This search concerns Al2AsP (P3m1): which biaxial strain in the (11-20) plane gives a volume per atom of 21.386 Å³, within 0.060 Å³? Each run is a PBE+D3 calculation in CP2K. The settings available for the runs are -4.5, -3, -1.5 and 0 %, and no others.

The first run, at 0 %, gives 21.840 Å³. Because stretching a crystal usually gives it more volume and the current value is too high, the next setting to try is -1.5 %. This yields 21.407 Å³. This meets the target of 21.386 Å³ within the tolerance. The search is complete.